## Sc3AlN4 (Pm): minimum direct gap against strain along [100] under uniaxial stress

For Sc3AlN4 (Pm), the minimum direct gap should be 1.767 eV, within 0.010 eV. Which strain along [100] under uniaxial stress gives this? LDA calculations in CP2K 2026.2 are used to find out. All structures had been relaxed with PBE first. That is a different method from the one used here. Runs are possible only at 0, +1, +2 and +3 %.

The first run is at 0 %. It gives 1.591 eV. The first run sat at an end of the range. Its value was too low. So only the settings on one side are left. We try +2 % next and get 1.768 eV. That is close enough. The search took two runs.